Among 11 crystals that contain zinc, one with a minimum direct gap of 0.705 eV within 0.050 eV is sought. Candidates are calculated one after the other with WC using GPAW.

The volume per atom of each candidate is known from earlier calculations and is listed in the following table.

| candidate | volume per atom (Å³) |
|---|---|
| LiZnAs (half-Heusler) | 17.068 |
| MgZnCdSe3 (P3m1) | 25.484 |
| ZnGeP2 (I-42d) | 19.787 |
| Zn2AsI (R3m) | 26.740 |
| ZnO (rock salt) | 9.708 |
| ZnCdSe2 (P-4m2) | 25.056 |
| ZnS2 (Pa-3) | 17.047 |
| Zn3HgSe2S2 (P3m1) | 22.306 |
| ZnSnP2 (I-42d) | 22.287 |
| MgZnO2 (Pmn2_1) | 11.840 |
| ZnTe (wurtzite) | 27.777 |

Among crystals that contain zinc, a larger volume per atom has generally been found to accompany a smaller minimum direct gap in earlier results. The selection of candidates is guided accordingly.

1. The first candidate is MgZnO2, with a minimum direct gap of 1.784 eV.
2. The result is above the target, which points to a crystal with a larger volume per atom. For Zn3HgSe2S2, with a volume per atom of 22.306 Å³, the value obtained is 0.685 eV.

This crystal is therefore the one that was sought, and the search ends after two runs.